### Search among crystals of space group I-4 for a crystal with a given band gap

Which of 12 crystals of space group I-4 has a band gap of 3.19 eV within 0.10 eV? The band gap is calculated with MS2 in GPAW, one candidate at a time. The calculations use structures previously relaxed with r2SCAN.

The mean atomic mass of each candidate is already known:

| candidate | mean atomic mass (u) |
|---|---|
| Tl2CuAgTe4 | 136 |
| VBO4 | 21 |
| CuAgHgSnSe4 | 101 |
| AlGaAg2Te4 | 103 |
| AlGaAg2S4 | 55 |
| Al2CuAgTe4 | 92 |
| Ag2HgI4 | 132 |
| NaIn2AgSe4 | 85 |
| In2CuAgTe4 | 114 |
| Li2HgI4 | 103 |
| AlGaAg2Se4 | 79 |
| AlInAg2Te4 | 108 |

Among crystals of space group I-4, a higher mean atomic mass has mostly gone with a smaller band gap in earlier results. The choice is guided by this. The search begins with Ag2HgI4, with a band gap of 1.51 eV. This is too low, so a crystal with a lower mean atomic mass follows: AlGaAg2Se4 (79 u), which gives 1.16 eV. The result for AlGaAg2Se4 runs against the rule of thumb and lies further from the target, so more than the mean atomic mass matters. We continue. Since the result is too low, we turn to a lower mean atomic mass and take VBO4 (21 u). It gives 3.22 eV. It is thus the crystal sought, identified after three runs.